Searching crystals of space group Cm for a target minimum direct gap

We want to find, among 13 crystals of space group Cm, one with a minimum direct gap of 0.638 eV, give or take 0.100 eV. Candidates are calculated one after another with LDA in GPAW 26.7.0. Structures were not relaxed in these runs but taken from a prior relaxation with PBEsol. The following table lists the candidates together with their mean atomic mass, known beforehand.

| candidate | mean atomic mass (u) |
|---|---|
| Mg4Te2SeS | 58 |
| Be3CdTe4 | 81 |
| AlIn4As2P3 | 73 |
| Ga4InAs2P3 | 64 |
| B3SbAsP | 43 |
| YSc3Al2N6 | 30 |
| Sc3InO6 | 35 |
| ScGa4InN6 | 44 |
| MgZn3Hg2Se6 | 91 |
| AlGa4InN6 | 42 |
| Sc2Al3GaN6 | 27 |
| GaAlN2 | 31 |
| Al4Ga3As5P2 | 54 |

Among crystals of space group Cm, a higher mean atomic mass has mostly gone with a smaller minimum direct gap in earlier results. We use this to choose the next candidate.

Starting with YSc3Al2N6, the result is 2.534 eV. Too high, then, so we look for a higher mean atomic mass and pick AlIn4As2P3 (73 u). The result is 0.458 eV. From a straight line through the last two results, the mean atomic mass we want is about 69 u. The nearest remaining candidate is Ga4InAs2P3 (64 u), giving 0.692 eV. This is the crystal in question, found after three runs.